Here the question is which of 11 bismuth-doped crystals gives a gap between filled and empty levels of 1.35 eV. A deviation of 0.04 eV is allowed. The gap between filled and empty levels is calculated candidate by candidate, using HSE06 in the unnamed code. Each candidate's distance to the site's neighbours comes from an earlier calculation. The table gathers these values.

| candidate | crystal structure | defect | mean distance to neighbours (Å) |
|---|---|---|---|
| Zr3TiO8 | P-43m | Bi-doped, cell of 48 atoms | 2.09 |
| Cu2ZnSnS4 | I-4 | Bi-doped, cell of 40 atoms | 2.60 |
| Ag3AsS4 | Pmn2_1 | Bi-doped, cell of 32 atoms | 2.46 |
| ZnCuAgSnTe4 | I-4 | Bi-doped, cell of 32 atoms | 2.96 |
| BeAg2SnSe4 | I-4 | Bi-doped, cell of 32 atoms | 2.51 |
| Cu2ZnSnSe4 | I-42m | Bi-doped, cell of 40 atoms | 2.81 |
| SiS2 | I-42d | Bi-doped, cell of 48 atoms | 2.57 |
| CdGeP2 | I-42d | Bi-doped, cell of 40 atoms | 2.66 |
| AlAgTe2 | I-42d | Bi-doped, cell of 32 atoms | 2.81 |
| TiO2 | I4_1/amd | Bi-doped, cell of 30 atoms | 2.15 |
| HgZnTe2 | I-42d | Bi-doped, cell of 32 atoms | 2.78 |

Among bismuth-doped crystals, a larger distance to the site's neighbours mostly goes with a smaller gap between filled and empty levels. Earlier results show this. We use it to pick the next candidate.

The first calculation is for Bi-doped Ag3AsS4. It gives a gap between filled and empty levels of 1.02 eV. The result is below the target. A crystal with a smaller distance to the site's neighbours is needed. Bi-doped TiO2 has a distance to the site's neighbours of 2.15 Å, and it gives 0.90 eV. This step went the wrong way. Bi-doped TiO2 was chosen for its distance to the site's neighbours, but the result moved away. The distance to the site's neighbours alone does not decide. The search continues. To raise the result, a candidate with a smaller distance to the site's neighbours is selected, namely Bi-doped Zr3TiO8 (2.09 Å). It yields 1.33 eV. The value lies within the tolerance. The crystal we wanted has been found.